The aim was to identify, among 12 crystals of space group Pm, a crystal whose Debye temperature equals 694.31 K to within 20.00 K. Calculations at the PET-MAD-S 1.6 level were run with UPET 0.3.1 for one candidate at a time.

The candidates are listed below together with their volume per atom, taken from earlier calculations.

\begin{tabular}{lr}
\hline
candidate & volume per atom (Å³) \\
\hline
Hf2Ge3SnN8 & 14.483 \\
Zn4TeSe2S & 23.336 \\
Ga2In2SbAs2P & 26.240 \\
Si3CN4 & 10.584 \\
Mg6Al3BS12 & 20.010 \\
AlGaIn2N4 & 13.151 \\
Ga6Sb3AsP2 & 24.828 \\
Na8Tl2Br2ClF7 & 17.953 \\
ScAl2GaN4 & 11.616 \\
NbSiC2 & 12.264 \\
Si3GeSn2N8 & 12.475 \\
GaAl3As4 & 22.925 \\
\hline
\end{tabular}

For crystals of space group Pm, it was found earlier that the Debye temperature is mostly lower where the volume per atom is larger. This trend is used in selecting candidates. For NbSiC2, calculated first, the result was 632.35 K. A result below the target was obtained, so Si3CN4 was selected, having a smaller volume per atom of 10.584 Å³. The calculation gave 887.92 K. Drawing a straight line through the previous two results pointed to a volume per atom of about 11.857 Å³. Among those left, ScAl2GaN4 (11.616 Å³) was closest. Its result was 687.60 K. The target of 694.31 K is thus met within the tolerance, and the search is concluded after three runs.